**Locating the biaxial strain in the (001) plane that yields a desired density for V6GeSn (Pm-3)**

The aim is a density of 7.06 g/cm³ (tolerance 0.02 g/cm³) for V6GeSn (Pm-3), to be reached by varying the biaxial strain in the (001) plane. Calculations use SevenNet-0 in SevenNet 0.13.0. Calculations are available only at -3, -1.5, 0, +1.5 and +3 %.

The first run, at 0 %, gives 7.15 g/cm³.

+3 % is chosen next because the value is too high and stretching a crystal usually lowers its density. This run gives 6.95 g/cm³.

A straight line through the last two runs reaches the target at about +1.4 %. The nearest available setting, +1.5 %, gives 7.07 g/cm³.

This value falls inside the tolerance, which concludes the search.